Take SrHfP2 (R-3m). Which pressure gives it a Fermi velocity of 6.046 ×10⁵ m/s, to within 0.010 ×10⁵ m/s? We'll find out by running PBEsol in the unnamed code. We can't pick any setting we like. We can run at 0, 0.5, 1, 1.5 and 2 GPa, and only there.

Let's begin at 0 GPa. We get 5.939 ×10⁵ m/s. Too low at the extreme setting. So we can drop that end and look only the other way. 0.5 GPa is next. The result is 5.993 ×10⁵ m/s. The straight line through the last two results reaches the target near 0.99 GPa. So next is 1 GPa, the closest we have. That gives 6.046 ×10⁵ m/s. This one is within the tolerance. So we are finished. It took three runs.